### Setting the volume per atom of BaSn2PbO6 (Pmm2) by adjusting the biaxial strain in the (100) plane

At which biaxial strain in the (100) plane does the volume per atom of BaSn2PbO6 (Pmm2) come to 14.74 Å³, within 0.03 Å³? This is determined here with PBE calculations carried out in VASP. The calculations are possible at the settings -1, 0, +1 and +2 % and at no others.

The first calculation, at 0 %, gives 14.52 Å³. Stretching a crystal usually gives it more volume, as is known from physics. With the current value too low, this fixes the side on which the next setting lies, and +1 % was therefore run. Its result was 14.72 Å³. This result lies close enough to the target, so no further runs are needed.